Among 9 crystals that contain zirconium, a crystal with a formation energy of -0.8761 eV/atom, within 0.1000 eV/atom, was sought. The formation energy was calculated for one candidate at a time with PBEsol in GPAW 26.7.0. The candidates and their known values of mean atomic mass are given in the table below.

\begin{tabular}{lr}
\hline
candidate & mean atomic mass (u) \\
\hline
Zr2HfGeO8 (P-4m2) & 46.80 \\
CaZrPt6B (P4mm) & 145.84 \\
ZrTaC2 (P-6) & 74.05 \\
ZrO (rock salt) & 53.61 \\
Zr2HfGeS8 (Pmm2) & 57.50 \\
La4Zr2HfO12 (R-3) & 58.35 \\
Zr3HfSe8 (P1) & 90.33 \\
ZrSi3Ge5Pb (P1) & 74.58 \\
Zr2HfSnO8 (C222) & 50.64 \\
\hline
\end{tabular}

For crystals that contain zirconium, earlier results indicate that the formation energy tends to be higher when the mean atomic mass is higher. This was used to select the next candidate.

1. The calculation for Zr2HfGeO8, taken first, yields -2.9414 eV/atom.
2. The result is too low. The next candidate, Zr3HfSe8, has a higher mean atomic mass (90.33 u) and gives -1.2674 eV/atom.
3. This is below the target, so a crystal with a higher mean atomic mass was chosen next: CaZrPt6B, whose mean atomic mass is 145.84 u. It gives -0.8382 eV/atom.

This crystal is the one sought, and the search ends after three runs.